## Finding the right effective electron mass among crystals of space group I-42d

We have 8 crystals of space group I-42d to choose from. We want one with an effective electron mass of 0.766 mₑ, give or take 0.020 mₑ. Each candidate is calculated in turn with PBE in SIESTA. From earlier calculations, each candidate has a known band gap. The table collects them.

| candidate | band gap (eV) |
|---|---|
| Si2PbN4 | 0.8 |
| LiPN2 | 3.7 |
| CdBi2S4 | 1.0 |
| Y2CdS4 | 1.7 |
| ScInN2 | 1.9 |
| Zn2SiO4 | 2.8 |
| NaPN2 | 4.5 |
| AlCuSe2 | 1.1 |

Earlier results give us a rule of thumb for crystals of space group I-42d. When the band gap is larger, the effective electron mass is mostly larger too. This guides which candidate we try. We begin with AlCuSe2 and get 0.124 mₑ. The result is too low. We move to a larger band gap and take NaPN2 (4.5 eV). It gives 0.946 mₑ. Using a straight line through the last two results, we aim for a band gap near 3.8 eV. The best match left is LiPN2, at 3.7 eV. It gives 0.467 mₑ. So far the results point to a window. The wanted crystal should have its band gap between 3.7 eV and 4.5 eV. That follows from the data and from the rule we searched by. But no untried candidate sits in that window, so the search closes empty. Closest so far: NaPN2, with 0.946 mₑ.